## The substitution energy of point defects in crystals that contain tungsten: a targeted search

The question is which of 9 point defects in crystals that contain tungsten has a substitution energy of 0.747 eV, within 0.060 eV. We calculate the substitution energy for one candidate at a time, with PET-OMat-S in UPET.

For each candidate, the change in volume per atom is known from previous calculations, as listed here.

```
candidate  crystal structure                                                             defect  change in volume (%)
TiTaW2Mo4               R-3m                                         Mn-doped, cell of 32 atoms                 −0.74
VW3Si6Ge2               C2/m                                         As-doped, cell of 36 atoms                  0.56
NbAlWC                 P-6m2                                          B-doped, cell of 32 atoms                  0.40
WMoN2                   P3m1                                         Cr-doped, cell of 32 atoms                 −1.38
TiWSi2                 P-6m2                                         Mo-doped, cell of 36 atoms                  0.04
CrW2MoN4               P-3m1                                         Ni-doped, cell of 32 atoms                  0.42
WMo3N4                 P-3m1                                         Bi-doped, cell of 32 atoms                  3.80
MgW                     Cmmm  Cd-doped, −1% biaxial strain in the (010) plane, cell of 36 atoms                  0.05
W2Si3Ge               I4_1md                                         As-doped, cell of 24 atoms                  0.97
```

Earlier results for point defects in crystals that contain tungsten show that those with a larger change in volume per atom mostly have a higher substitution energy. This guides the choice of the next candidate. We begin with Mo-doped TiWSi2. Result: −0.417 eV. That is too low, so a crystal with a larger change in volume per atom is next: As-doped W2Si3Ge, with a change in volume per atom of 0.97 %. It gives 1.027 eV. Joining the two latest results by a straight line, we expect the target near a change in volume per atom of 0.79 %. We take As-doped VW3Si6Ge2, whose change in volume per atom of 0.56 % is nearest, and obtain 0.544 eV. At this point the protocol stops. The rule we followed, together with the results collected so far, places the change in volume per atom of the wanted crystal between 0.56 % and 0.97 %. No candidate that remains untried has a change in volume per atom in that interval. The nearest value we obtained was 0.544 eV, for As-doped VW3Si6Ge2.